Among 12 crystals of space group I4/mmm, we want one with a volume per atom of 9.7 Å³, accepting a deviation of up to 0.8 Å³. The candidates are run one by one with PBE in CP2K 2026.2. The mean atomic mass is already known for each candidate and is listed in the table below.

| candidate | mean atomic mass (u) |
|---|---|
| Hf2Pd | 154 |
| GaPb4 | 180 |
| Li2PdH4 | 18 |
| TaGa2Ni | 95 |
| Sc3Ga2N5 | 34 |
| SnPb4Se5 | 134 |
| SrHg2Si2 | 109 |
| SrAl4 | 39 |
| Al4Pt | 61 |
| YSc2InN4 | 44 |
| Li2BC2 | 10 |
| Al2Fe | 37 |

For crystals of space group I4/mmm, previous results suggest that the mean atomic mass and the volume per atom tend to rise together: a higher mean atomic mass mostly means a larger volume per atom. The search makes use of this.

A first run for SrAl4 yields 22.5 Å³. That is too high, so the next candidate should have a lower mean atomic mass. We chose Li2BC2, whose mean atomic mass is 10 u, and it gives 9.9 Å³. The result lies close enough to 9.7 Å³, which makes this crystal the one we wanted. The search ended after two runs.